The question addressed here is what strain along [1-100] under uniaxial stress gives LiAlO2 (R-3m) a band gap of 5.81 eV, to within 0.02 eV. Each step is a calculation with LDA, carried out in FLEUR MaX-R8.1. All structures were relaxed with PBE in an earlier step, and were not relaxed again for these calculations. The available settings are limited to 0, +0.8, +1.6 and +2.4 %.

The search begins at 0 %, which yields 6.06 eV. The first run used a setting at one end of the available range, and its value was too high. Only settings on one side therefore remain, and the next is +0.8 %, which gives 5.97 eV. A straight line through the last two runs reaches the target at about +2.22 %. The nearest available setting is +2.4 %, which gives 5.78 eV. The target falls between +0.8 % and +2.4 %. A run at +1.6 %, within that range, returns 5.87 eV. The search ends without a match. The target of 5.81 eV lies between the results for +1.6 % and +2.4 %, which are neighbours among the available settings, yet both are outside the tolerance. +2.4 % comes closest with 5.78 eV. Interpolating linearly gives roughly +2.13 %.